This memo records a search for the biaxial strain in the (001) plane at which BaSrZrTiO6 (F-43m) reaches a band gap of 2.706 eV, give or take 0.008 eV. All runs use r2SCAN in VASP. Only the following settings can be run: -2, -1, 0, +1 and +2 %.

The first run, at 0 %, gives 2.858 eV. Too high. A single run gives no direction, so I added a run at -1 % and got 2.862 eV. Wrong direction. The next run is at +1 %, on the other side, with 2.778 eV. A linear estimate from the last two points puts the target near +2.7 %. I ran the closest setting, +2 %, and got 2.703 eV. This is close enough to the target of 2.706 eV, and the search ends after four runs.